**Finding the share of Hf replaced by Zr that gives Hf4CN3 (R-3m) the wanted lattice parameter a**

The goal is a lattice parameter a of 5.5807 Å for Hf4CN3 (R-3m), within 0.0040 Å. We change the share of Hf replaced by Zr and calculate the lattice parameter a with PBEsol, using VASP. You can run the calculation at 0, 37.5, 62.5, 87.5 and 100 %, but at no other setting.

The first run is at 100 %. It gives 5.6191 Å. The first run used the setting at one end of the range, and its value is too high. Only settings on one side are left. The next run uses 87.5 %. It gives 5.6116 Å. We draw a straight line through the last two results. It meets the target at about 36 %. We run at 37.5 %, the closest setting we have, and get 5.5728 Å. The target lies between the results at 37.5 % and 87.5 %. So we try 62.5 %, which lies between them. The result is 5.5914 Å. The target 5.5807 Å lies between the results for 37.5 % and 62.5 %. These two settings are neighbours. Neither result is within the tolerance. The closest is 37.5 %, with 5.5728 Å. A straight line between the two results reaches the target at about 48 %.